Among 10 crystals that contain indium, a crystal with a maximum zone-centre phonon frequency without LO shift of 539.34 cm⁻¹ within 20.00 cm⁻¹ is sought. The candidates are calculated one after another with PBEsol in VASP.

As a starting point, the bulk modulus of each candidate, as determined in earlier calculations, is shown below.

```json
[
  {"candidate": "Ga2InCu", "structure": "P4/mmm", "bulk modulus (GPa)": 67.62},
  {"candidate": "Sc5InN6", "structure": "P4/mmm", "bulk modulus (GPa)": 206.01},
  {"candidate": "AlIn3", "structure": "Cu3Au type", "bulk modulus (GPa)": 48.83},
  {"candidate": "Y2ScInN4", "structure": "P4mm", "bulk modulus (GPa)": 175.65},
  {"candidate": "In2AuSn2", "structure": "Fmm2", "bulk modulus (GPa)": 56.27},
  {"candidate": "Ga2InP3", "structure": "P3m1", "bulk modulus (GPa)": 76.46},
  {"candidate": "AlInBiAs", "structure": "R3m", "bulk modulus (GPa)": 48.57},
  {"candidate": "Sc3InB", "structure": "Pm-3m", "bulk modulus (GPa)": 82.50},
  {"candidate": "LiInSi", "structure": "half-Heusler", "bulk modulus (GPa)": 54.98},
  {"candidate": "InCuSe2", "structure": "P3m1", "bulk modulus (GPa)": 59.32}
]
```

For crystals that contain indium, it is known from earlier results that the maximum zone-centre phonon frequency without LO shift is mostly higher where the bulk modulus is higher. This relation served as a guide in the search.

The search is begun with Ga2InP3, giving 368.68 cm⁻¹.

The result lies below the target. Accordingly, Y2ScInN4, whose bulk modulus of 175.65 GPa is higher, is calculated next and gives 605.05 cm⁻¹.

This result is too high, so a crystal with a lower bulk modulus is taken next: Sc3InB, with a bulk modulus of 82.50 GPa. It gives 453.38 cm⁻¹.

After three runs, the search was concluded without a match. A bulk modulus between 82.50 GPa and 175.65 GPa is indicated for the sought crystal by the guiding rule and the data collected, but no untried candidate lies within that range. The nearest result was that of Y2ScInN4, 605.05 cm⁻¹.